Using r2SCAN+rVV10 in VASP, we look through 9 crystals of space group R-3m one by one for a minimum direct gap of 2.365 eV, within 0.100 eV.

The mean nearest-neighbour distance of each candidate is already known from earlier calculations and is listed below.

| candidate | mean nearest-neighbour distance (Å) |
|---|---|
| MgZrN2 | 2.2353 |
| Pb4As2Te2S5 | 2.8796 |
| CdCl2 | 2.6426 |
| InAgO2 | 2.1005 |
| LiHF2 | 1.3492 |
| HfGeN2 | 2.2674 |
| GaInN2 | 2.1888 |
| InS | 2.5237 |
| Al4C3 | 1.9593 |

The choice is guided by earlier results for crystals of space group R-3m, in which candidates with a larger mean nearest-neighbour distance mostly have a smaller minimum direct gap. The search begins with GaInN2, giving 1.183 eV. The value falls short of the target, which points to a smaller mean nearest-neighbour distance. The next candidate is Al4C3, with 1.9593 Å, giving 2.363 eV. That makes this the crystal we were after, and the search is complete.